Our aim was to find a candidate among 10 crystals of space group P4/mmm that contain tin with an elastic constant C12 within 4.0 GPa of 79.9 GPa. The calculations were done one crystal at a time in UPET with PET-OMat-S. From earlier calculations we already know the formation energy for every candidate. These values are shown here:

\begin{tabular}{lr}
\hline
candidate & formation energy (eV/atom) \\
\hline
NaLaSn2S6 & -0.75 \\
Co6GeSnC2 & 0.00 \\
Hg3SnTe2S2 & -0.05 \\
NiPd2Sn & -0.37 \\
CsLaSn2S6 & -0.85 \\
KLaSn2S6 & -0.83 \\
Ni2AuSn & -0.11 \\
Mn6GeSnC2 & -0.11 \\
Y2ZnPdSn4 & -0.55 \\
Ti2Fe4SnC & 0.21 \\
\hline
\end{tabular}

Among crystals of space group P4/mmm that contain tin, earlier results show that a higher elastic constant C12 is mostly found where the formation energy is higher. This guided our choice. The first candidate is NaLaSn2S6, and its elastic constant C12 comes out as 55.1 GPa. Since this is too low, the next candidate should have a higher formation energy. We chose NiPd2Sn (−0.37 eV/atom) and got 124.8 GPa. Following a straight line through the last two points, the target should be at a formation energy of roughly −0.61 eV/atom. Y2ZnPdSn4 (−0.55 eV/atom) is the closest remaining candidate, and it gives 59.1 GPa. In the end the search came up empty. To hit 79.9 GPa, we would need a crystal whose formation energy is between −0.55 eV/atom and −0.37 eV/atom, going by the trend in our results and the rule we followed. There is no untried candidate in that range, so we stopped after three runs. The closest value we saw was 59.1 GPa, for Y2ZnPdSn4.